# Solution: choosing one of the crystals of the CsCl type by its shear modulus

Question: which of these 9 crystals of the CsCl type reaches a shear modulus of 11.48 GPa, within 2.00 GPa? I answer it by calculating candidates one by one with PET-OMat-S in UPET. The table below shows the mean nearest-neighbour distance for every candidate, taken from earlier calculations.

| candidate | mean nearest-neighbour distance (Å) |
|---|---|
| CaTl | 3.382 |
| YAu | 3.121 |
| HfPd | 2.878 |
| InPb | 3.389 |
| CuPd | 2.606 |
| MnCd | 2.863 |
| YRh | 2.972 |
| BePd | 2.448 |
| VMn | 2.488 |

In earlier results for crystals of the CsCl type, the shear modulus is mostly lower when the mean nearest-neighbour distance is larger. This tells me which candidate to try. The first candidate is InPb. Its shear modulus is 6.30 GPa. Too low. I move to a smaller mean nearest-neighbour distance and choose CaTl (3.382 Å), which gives 10.34 GPa. The result is within the tolerance, so this is the crystal I wanted.